Question: at which biaxial strain in the (010) plane does the in-plane stress of TaNb2W3C5 (Cm) reach -9.748 GPa, within 1.000 GPa? Calculations with r2SCAN in GPAW are used to answer it. Runs are available only at -2, -1, +1 and +2 %.

At +2 %, the starting point, the result is 9.793 GPa. At this stage the value is too high. Given that more stretching needs more tensile stress, -1 % is the setting to try. It returns -5.781 GPa. A straight line through the last two runs reaches the target at about -1.8 %. The nearest available setting is -2 %, which gives -12.082 GPa. For the neighbouring settings -2 % and -1 %, the results sit on either side of -9.748 GPa, but neither lies within tolerance. The search closes here without a match. Nearest is -2 % at -12.082 GPa, and linear interpolation suggests about -1.6 %.